Screening films with (100) faces for a target density of states near the Fermi level

The question is which of 14 films with (100) faces reaches a density of states near the Fermi level of 1.78 states/eV per atom within 0.06 states/eV per atom. Calculations with PBE in Quantum ESPRESSO 7.5 address one candidate at a time.

Previously calculated mean nearest-neighbour distances of the candidates are as follows.

```
candidate	crystal structure	film	mean nearest-neighbour distance (Å)
TaWN2(100)	Imm2	5.8 Å	2.1056
NiPd(100)	Pmmn	8.1 Å	2.4836
BaGaCuP2(100)	I-4m2	5.9 Å	2.4996
LiSc2Ga2(100)	P4/mbm	10.3 Å	2.7214
WSiGe(100)	I4mm	6.6 Å	2.5926
SrNi2Ge2(100)	I4/mmm	4.2 Å	2.4559
MoP2(100)	C2/m	7.4 Å	2.4201
Cu2Sb(100)	–	8 Å, Cu at the surface	2.5585
FeCoPd(100)	I4mm	5.8 Å	2.4446
Sr2TiNbO6(100)	I4/m	8.5 Å	2.0513
Zr3Ti2N5(100)	C2/m	10.6 Å	2.1183
Hf3NbN4(100)	C2/m	10.4 Å	2.1537
NaYBi(100)	I4/mmm	6.7 Å	3.2033
ZrTe(100)	Pnma	3.7 Å	2.8978
```

For films with (100) faces, earlier results indicate that mean nearest-neighbour distances and densities of states near the Fermi level mostly rise together. Candidates are chosen accordingly. Candidate 1, Hf3NbN4(100): density of states near the Fermi level 0.50 states/eV per atom. Below target. ZrTe(100), whose mean nearest-neighbour distance is larger at 2.8978 Å, gives 1.78 states/eV per atom. This is the crystal that was sought. The search ends.